Exercise: which of 13 crystals that contain magnesium has a band gap of 2.387 eV, within 0.100 eV? The band gap is calculated one candidate at a time with PBE in CP2K. Before the calculations, each structure was relaxed using PBEsol.

The mean atomic mass is already known for each candidate:

```
candidate,structure,mean atomic mass (u)
Mg6TeSeS4,P3,40.05
MgCo6Sn6,P6/mmm,83.86
SrCaMg4Bi4,P2/m,106.08
MgGeN2,R-3m,31.24
LiMgGa2Ge2,P3m1,52.66
MgSnO2,Pmc2_1,43.75
MgZnCd4Te4Se2,P3m1,100.64
Mg3Pd3As4,P-43m,69.19
Mg2HfTiO6,Fm-3m,37.10
MgCdSn2O6,Pmn2_1,47.01
MgInAgSn,F-43m,91.43
Mg6TeSeO12,R-3,27.22
MgZnAgGe,F-43m,67.55
```

The choice is guided by a trend seen in earlier results for crystals that contain magnesium: a higher mean atomic mass mostly comes with a smaller band gap.

The first candidate is Mg6TeSeO12. Its band gap comes out as 2.628 eV. The value exceeds the target, so the choice moves to a higher mean atomic mass. MgGeN2 (31.24 u) gives 2.389 eV. At 2.389 eV, MgGeN2 fulfils the condition, and the search is complete after two runs.